We look for the biaxial strain in the (001) plane that brings the mean nearest-neighbour distance of ZnCoNiSn (P4mm) to 2.5890 Å, to within 0.0020 Å, calculating with PET-OMat-S in UPET 0.3.1. Only the settings -2.4, -1.2, 0, +1.2 and +2.4 % were available for the calculations.

Starting with -2.4 %, we get 2.5803 Å.

The value so far is too low. Since stretching a crystal usually moves its atoms apart, the next setting should lie on the side that corrects this, so we try 0 %, which gives 2.5991 Å.

From the last two runs, a linear estimate gives about -1.3 %. We take the nearest available setting, -1.2 %, and obtain 2.5885 Å.

Since the result now agrees with the target within the tolerance, no further runs are needed.